At what shear strain between [11-20] and [0001] does the mean nearest-neighbour distance of MoP (WC type) come to 2.4171 Å, to within 0.0020 Å? I looked for it with r2SCAN, run in the unnamed code. The runs are limited to 0, +1.2, +2.4 and +3.6 %.

At 0 %, the first result is 2.4533 Å. Since the first run already used a setting at the end of the range, there was nowhere to go but back. Its value had been too high. I moved to +1.2 %. That run gives 2.4408 Å. The linear estimate from the last two runs is about +3.5 %. I used +3.6 %, the closest setting, and got 2.4166 Å. That result meets the target within the tolerance. No further runs are needed.